**Search among crystals of space group I4_1/a for a target band gap**

Target: a band gap of 4.6 eV, within 0.2 eV. Candidates: 11 crystals of space group I4_1/a. Each is calculated in turn with mBJ in VASP. The calculations use structures relaxed beforehand with PBEsol.

The table lists the mean atomic mass of all candidates, known beforehand.

```
candidate  mean atomic mass (u)
SrWO4                      55.9
SbAsO4                     43.4
Na2Si2O5                   20.2
ZrGeO4                     38.0
BaWO4                      64.2
VInO4                      38.3
BaMoO4                     49.5
HfSnO4                     60.2
Li2Si2O5                   16.7
WPbO4                      75.8
K2Si2O5                    23.8
```

For crystals of space group I4_1/a, earlier results indicate that the band gap is mostly smaller where the mean atomic mass is higher. The search uses this to decide which candidate to try.

Starting with SrWO4 gives a band gap of 5.3 eV. Above the target. A higher mean atomic mass is needed, so HfSnO4 comes next, with 60.2 u. Its result is 4.7 eV. This crystal meets the target. Done.